Among 14 crystals of space group P31m, one with a minimum direct gap of 1.40 eV is sought. The tolerance is 0.06 eV. Candidates are calculated one after another with r2SCAN in VASP. The table below lists the known mean atomic mass of each candidate.

```
candidate    mean atomic mass (u)
Zn6Te5Se                     92.4
Al5InN6                      27.8
Cd6TeS5                      80.2
MgCd5S6                      64.9
MgZn3Cd2S6                   53.1
MgZn2Cd3O6                   49.0
Zn6TeS5                      56.7
Mg3Si2GeN6                   23.8
AlGa5N6                      38.3
Al3Ga2InP6                   43.4
Al5InP6                      36.3
ZnCd5Te6                    116.1
Ca6Sb3Br2Cl                  66.8
Cd5HgSeS5                    83.5
```

The choice of candidates is guided by earlier results. For crystals of space group P31m, those with a higher mean atomic mass mostly have a smaller minimum direct gap. A first calculation for AlGa5N6 yields a minimum direct gap of 2.72 eV. The result is too high. So the search turns to a higher mean atomic mass. The choice is Cd5HgSeS5, at 83.5 u. Its result is 1.18 eV. A linear estimate from the last two results gives a mean atomic mass of about 77.0 u. The closest remaining candidate is Cd6TeS5, with 80.2 u. Its result is 1.39 eV. The tolerance is met. The search ends after three runs.